For Al2CoCu (P4/mmm), I searched for the pressure that sets its lattice parameter a to 2.8695 Å, within 0.0020 Å, using PBE in VASP 6.6.1. Only the following settings could be computed: 0, 2, 4 and 8 GPa.

At 0 GPa, the result is 2.8930 Å. So far the value was too high. It is well established that pressure usually shortens the lattice parameters, so the next setting to try was 4 GPa, and it gave 2.8709 Å. This is within the tolerance, so the search is over.